Which of 13 crystals that contain zinc has a band gap of 1.736 eV, within 0.070 eV? Candidates were calculated one at a time with LDA in SIESTA 5.4.2. These calculations used structures relaxed previously with r2SCAN.

For all candidates the mean atomic mass was known in advance:

```
candidate    structure  mean atomic mass (u)
ZrZn3           I4/mmm                 71.84
Zn5SnTe6          P3m1                100.93
ZnCu2GeSe4         I-4                 72.62
ZnSn2Pb3Te6       P4mm                140.83
ZnCO3             R-3c                 25.08
SrCa3Zn2N4        Amm2                 39.46
Zn2Pb2SeS3        P3m1                 90.04
ZnCdTeSe           R3m                 96.09
ZnAg2SnS4       Pmn2_1                 66.01
Hf2ZnCuO6           R3                 58.19
ZnGeO3             R3c                 37.20
ZnAl4Ni           I422                 38.67
ZnIn4CdO8        F-43m                 54.65
```

For crystals that contain zinc, a higher mean atomic mass had mostly gone with a smaller band gap in earlier results, and this was used to decide which candidate to try.

Zn5SnTe6 came first and gave a band gap of 0.353 eV. This was too low, so a crystal with a lower mean atomic mass came next: Hf2ZnCuO6, whose mean atomic mass was 58.19 u. It gave 0.000 eV. With Hf2ZnCuO6, the result moved away from the target despite its mean atomic mass. The rule of thumb did not hold here, and the search went on. Since the value fell short of the target, ZnCO3, with its lower mean atomic mass of 25.08 u, was taken next, giving 3.707 eV. Drawing a straight line through the last two results gave a mean atomic mass of about 42.68 u. SrCa3Zn2N4, at 39.46 u, was closest among those left and gave 0.718 eV. By a straight line through the last two points, the target lay at a mean atomic mass of about 34.56 u. Among the remaining candidates ZnGeO3 was nearest (37.20 u) and gave 1.724 eV. This one fell within the tolerance and was taken as the result of the search for 1.736 eV.